The aim was to find which of 12 crystals of space group Cm had an effective hole mass of 0.13 mₑ, within 0.03 mₑ. The effective hole mass was calculated for one candidate at a time with PBE+D3(BJ) in VASP 6.6.1. For each candidate the minimum direct gap was known from earlier calculations, as listed in the following table.

| candidate | minimum direct gap (eV) |
|---|---|
| Al8Se7S | 1.270 |
| In6TeSe2S3 | 0.395 |
| Ga6TeSe2S3 | 0.964 |
| W4SeS7 | 1.442 |
| Mo3Se5S | 1.350 |
| Ga3TeSe2 | 0.560 |
| ZnSn5O6 | 1.258 |
| Ga5InTe5Se | 0.503 |
| Al6TeSe2S3 | 1.442 |
| AlGaIn4Se3S3 | 1.419 |
| WMo2Se4S2 | 1.216 |
| In4Te2SeS | 0.338 |

The choice was guided by earlier results for crystals of space group Cm, in which a larger minimum direct gap mostly went with a larger effective hole mass.

The calculation for W4SeS7, taken first, gave 0.66 mₑ. The value was above the target. A smaller minimum direct gap was needed, and Ga5InTe5Se, at 0.503 eV, gave 0.33 mₑ. Since the value exceeded the target, In4Te2SeS, with its smaller minimum direct gap of 0.338 eV, was taken next, giving 0.13 mₑ. Its result matched 0.13 mₑ within the tolerance, which made it the crystal looked for.